We sought the biaxial strain in the (0001) plane at which the density of Ga2TeSe (P3m1) reached 5.20 g/cm³ to within 0.01 g/cm³, using PBE+D3(BJ) calculations in GPAW 26.7.0. The available runs covered -0.8, 0, +0.8 and +1.6 % and no other settings.

At 0 %, the first result was 5.30 g/cm³.
So far the value had been too high. As stretching a crystal usually lowers its density, the search continued at +1.6 %, where the result was 5.20 g/cm³.
It was within the tolerance, so the search stopped there.